Target band gap: a search over crystals that contain lithium

We search 10 crystals that contain lithium for a band gap of 0.814 eV, within 0.080 eV. Each candidate is calculated in turn with r2SCAN in VASP.

We already have the mean atomic mass for every candidate, as follows.

| candidate | mean atomic mass (u) |
|---|---|
| LiNbO3 (P4mm) | 29.57 |
| Li2CdPb (Heusler) | 83.37 |
| Li2SnBr4Cl2 (I4/mmm) | 58.12 |
| LiPb (Amm2) | 107.07 |
| LiIn3 (P6_3/mmc) | 87.85 |
| Cs3RbLi2In2I12 (R3m) | 112.53 |
| CsLiMoS4 (F-43m) | 52.01 |
| LiAgF2 (P4/mmm) | 38.20 |
| LiV4BiO12 (P-1) | 33.98 |
| NaLiSe2 (P-6m2) | 46.97 |

Earlier data on crystals that contain lithium show a trend. A higher mean atomic mass mostly comes with a smaller band gap.

1. The first candidate is NaLiSe2. Its band gap comes out at 0.689 eV.
2. Too low. Next is LiAgF2, whose mean atomic mass is lower at 38.20 u. The result is 0.765 eV.

This meets the target of 0.814 eV. The search ends here.